Searching crystals of four elements for a target formation energy

Among 13 crystals of four elements, we want the one whose formation energy lies within 0.060 eV/atom of -1.895 eV/atom. We calculate the formation energy for one candidate at a time with HSE06, using VASP. The table below lists the volume per atom of each candidate, taken from earlier calculations.

| candidate | volume per atom (Å³) |
|---|---|
| BaSnPbO4 (Cmc2_1) | 16.213 |
| HfCd4SiO8 (P2/m) | 12.017 |
| CdCu2GeS4 (Aem2) | 20.203 |
| In3AuP2Te2 (P-4m2) | 29.213 |
| InCdPS (R3m) | 25.621 |
| SrBiAsS6 (P312) | 25.646 |
| In4GeP2Te (I-42m) | 28.966 |
| Zn2GaAgS4 (I-42m) | 20.777 |
| ZnAlSeN (R3m) | 15.590 |
| NaMg2AlSe4 (I-42m) | 26.382 |
| MgSnAsP (I2_12_12_1) | 26.160 |
| CuSiAsS (R3m) | 19.214 |
| Nb4Co4Si3Ge (P-43m) | 14.470 |

In earlier results for crystals of four elements, candidates with a larger volume per atom mostly showed a higher formation energy. That trend guides the selection here. The calculation for In3AuP2Te2, our first candidate, returns -0.303 eV/atom. That is above the target, so the next candidate should have a smaller volume per atom: Nb4Co4Si3Ge, whose volume per atom is 14.470 Å³. It gives -0.537 eV/atom. Too high. We move to a crystal with a smaller volume per atom, namely HfCd4SiO8 (12.017 Å³), which gives -1.928 eV/atom. This crystal falls within the tolerance of the target, so the search ends with it.